Using r2SCAN in VASP, we calculate the longitudinal speed of sound of 9 crystals that contain caesium in sequence until one reaches 3.8 km/s within 0.1 km/s.

Each candidate's mean atomic mass, known in advance, is given in the table.

```
candidate                   mean atomic mass (u)
CsCdCl3 (cubic perovskite)                    70
CsGaS2 (C2/c)                                 67
CsCdF3 (cubic perovskite)                     60
CsCdI3 (cubic perovskite)                    125
CsCdBr3 (cubic perovskite)                    97
CsGeI3 (cubic perovskite)                    117
CsHgSb (P6_3/mmc)                            152
Cs2NbSbO6 (Fm-3m)                             58
CsGeI2Cl (P4/mmm)                             99
```

Prior data on crystals that contain caesium link a higher mean atomic mass with a lower longitudinal speed of sound in most cases. This relation directs the search.

The first candidate is CsCdBr3, with a longitudinal speed of sound of 3.2 km/s. The result falls short of the target. We turn to CsCdCl3, whose mean atomic mass is lower at 70 u, and obtain 3.8 km/s. No further candidates need to be examined, since this crystal meets the tolerance.